We seek, among 10 crystals of three elements, a crystal with a volume per atom of 20.352 Å³ to within 0.700 Å³. Each candidate is calculated in turn with SCAN, using GPAW.

The table below lists the mean atomic mass, already known, for each of the candidates.

```
candidate         structure  mean atomic mass (u)
MgZnO2               P4/mmm                    30
VGe2B                  P3m1                    52
Cd2AgRh             Heusler                   109
GaAlP2                 P2/m                    40
HfIrSb         half-Heusler                   164
LiGa2Ru             Heusler                    62
KNa2Bi              Heusler                    74
Cd4TeSe3                 Cm                   102
BaLiH3     cubic perovskite                    29
HfPbO3     cubic perovskite                    87
```

Earlier results for crystals of three elements show that those with a higher mean atomic mass mostly have a larger volume per atom as well, and this guides the choice among the candidates. The first candidate is Cd4TeSe3, whose volume per atom comes out as 29.972 Å³. Being too high, this points towards a lower mean atomic mass. The candidate GaAlP2, with a mean atomic mass of 40 u, gives 20.791 Å³. The value lies within the tolerance, so this is the crystal the search was meant to find.